A crystal with a given minimum direct gap among crystals of two elements

Among 10 crystals of two elements, one with a minimum direct gap of 2.807 eV (tolerance 0.100 eV) is sought. Each candidate is calculated in turn with r2SCAN in VASP 6.6.1. Formation energy for each candidate, from earlier calculations:

| candidate | formation energy (eV/atom) |
|---|---|
| SnS2 (Fd-3m) | −0.497 |
| WSe3 (P-42_1m) | −0.076 |
| Si5Sn3 (P-43m) | 0.147 |
| Si3N4 (Fd-3m) | −1.164 |
| Ta2O5 (C2/c) | −3.114 |
| CdAs2 (I4_122) | −0.152 |
| ScN (P6_3/mmc) | −2.094 |
| MoSi2 (P6_222) | −0.432 |
| SnO2 (Cc) | −1.419 |
| GeO2 (Pccn) | −1.720 |

The choice is guided by earlier results for crystals of two elements: a higher formation energy mostly means a smaller minimum direct gap.

Start with SnS2: 1.614 eV.

Too low. Next is SnO2, whose formation energy is lower (−1.419 eV/atom). Result: 2.829 eV.

This crystal is therefore the answer, found after two runs.